The question here is at which biaxial strain in its plane the film height of InBi2SbTe6 (single layer) reaches 7.410 Å, within 0.006 Å. We answer it with calculations using PBE in GPAW. Calculations are available only at the following settings: 0, +0.5, +1 and +1.5 %.

The first run, at 0 %, gives 7.449 Å. The first run was made at an extreme setting, and the result was above the target. Only one side of the range is left to try. With +1 % the value is 7.373 Å. A straight line through the last two runs reaches the target at about +0.51 %. The nearest setting available is +0.5 %, which gives 7.411 Å. The result lies within the tolerance, and no further runs are needed.